## Determination of the pressure that gave AlSb (zinc blende) the wanted maximum zone-centre phonon frequency without LO shift

For AlSb (zinc blende), the pressure was sought at which the maximum zone-centre phonon frequency without LO shift equalled 321 cm⁻¹ to within 1 cm⁻¹. All runs used PBEsol in Quantum ESPRESSO. No runs could be made outside the settings 0, 1.5, 3 and 4.5 GPa.

The first run, at 0 GPa, gave 312 cm⁻¹. Since the first run was already at the limit of the range and gave too low a value, the remaining settings all lay in one direction. 3 GPa was selected next. Result: 330 cm⁻¹.

By linear estimate from the two latest runs, the target lay near 1.5 GPa. The next run used 1.5 GPa and gave 321 cm⁻¹. That value lay within the tolerance, and the search was closed.

A complete log of the runs, in order of execution, follows.

<table>
<tr><th>pressure (GPa)</th><th>max. phonon at Γ, no LO shift (cm⁻¹)</th></tr>
<tr><td>0</td><td>312</td></tr>
<tr><td>3</td><td>330</td></tr>
<tr><td>1.5</td><td>321</td></tr>
</table>